# Li2O (antifluorite): steering its lattice parameter a with the share of O replaced by S

For Li2O (antifluorite), the goal is a lattice parameter a of 5.668 Å, with a tolerance of 0.050 Å. The setting to vary is the share of O replaced by S, and each run is a PBE calculation in VASP 6.6.1. The available runs cover 0, 25, 50, 75 and 100 % and nothing in between.

The first run, at 0 %, gives 4.626 Å.

With the first run at an extreme setting already falling short, the search can move in one direction only. It continues with 25 % and obtains 4.931 Å.

Drawing a straight line through the last two points puts the target near 85 %. The closest setting we can use is 75 %, and it yields 5.454 Å.

A linear estimate from the last two results points to about 95 %. We run the nearest available setting, 100 %, and get 5.701 Å.

With the target reached within the tolerance, no further runs are needed. In total the search took four runs.